### Tuning the mean nearest-neighbour distance of Mg2ZnO3 (P-3m1) by biaxial strain in the (0001) plane

The question addressed is which biaxial strain in the (0001) plane gives Mg2ZnO3 (P-3m1) a mean nearest-neighbour distance of 2.1062 Å to within 0.0020 Å. The answer comes from a series of PET-OMAD-S+D3(BJ) calculations in UPET 0.3.1. Runs are possible only at the following settings: -1.2, 0, +1.2 and +2.4 %.

Starting at 0 %, the workflow obtains 2.0919 Å. It is known that stretching a crystal usually moves its atoms apart. With the value so far too low, the workflow continues on the side this indicates and calculates +2.4 %, which yields 2.1178 Å.

The linear estimate from the last two runs is about +1.3 %. Taking the nearest available setting, +1.2 %, the calculation gives 2.1048 Å. Since the result falls inside the tolerance, the search is complete after three runs.